**Search over biaxial strain in the (0001) plane for a set mean nearest-neighbour distance in Zr2HfN3 (P-6m2)**

The target is a mean nearest-neighbour distance of 2.2548 Å for Zr2HfN3 (P-6m2), with a tolerance of 0.0010 Å. The setting varied is biaxial strain in the (0001) plane. Each run is a PET-OMAD-S calculation in UPET. The settings that can be computed are -0.5, 0, +0.5 and +1 %.

At 0 %, the first result is 2.2567 Å. A value that is too high calls for a change of setting. It is known that stretching a crystal usually moves its atoms apart. This points to -0.5 %. With -0.5 %, the value is 2.2515 Å. The search ends without a match. The target of 2.2548 Å falls between the results for the neighbouring settings -0.5 % and 0 %. Neither result is within the tolerance. The best is 0 %, with 2.2567 Å. A straight line between them would reach the target at about -0.18 %.